# Screening crystals that contain oxygen for a target minimum direct gap

We searched among 11 crystals that contain oxygen for one with a minimum direct gap of 6.20 eV, within 0.20 eV, calculating the minimum direct gap with N12 in VASP for one candidate at a time. The mean atomic mass of each candidate is already known and is listed in the following table.

```
candidate,structure,mean atomic mass (u)
K2O,rutile,31.4
CaO,rock salt,28.0
LiNbO3,R3c,29.6
SiO2,C222_1,20.0
BaZn3O4,Cmmm,49.7
TiZn2SnO6,R3,39.3
ZrO2,fluorite,41.1
ZrO2,rutile,41.1
SrO,rock salt,51.8
BeO,rock salt,12.5
Na2O,rutile,20.7
```

Earlier results for crystals that contain oxygen link a higher mean atomic mass to a smaller minimum direct gap in most cases, and this tendency served as a guide in choosing among them.

For the first candidate, SrO, we obtain a minimum direct gap of 3.47 eV.

This is below the target, so we turned to a crystal with a lower mean atomic mass, namely TiZn2SnO6 (39.3 u), which gives 2.92 eV.

The value for TiZn2SnO6 departs further from the target, against the expected trend, so the mean atomic mass evidently does not determine the outcome on its own. We nevertheless continued the search. As the value lies below the target, the search continued with Na2O, which has a lower mean atomic mass of 20.7 u and gives 1.09 eV.

Against the rule of thumb, Na2O yields a value further from the target, so the mean atomic mass alone cannot account for the trend. We continued with the candidates still left. As the value lies below the target, the search continued with BeO, which has a lower mean atomic mass of 12.5 u and gives 9.11 eV.

A straight line through the last two results puts the target at a mean atomic mass of about 15.5 u. Of the candidates left, SiO2 comes nearest, with 20.0 u. It gives 6.19 eV.

This candidate is accordingly the crystal in question, which brought the search to an end.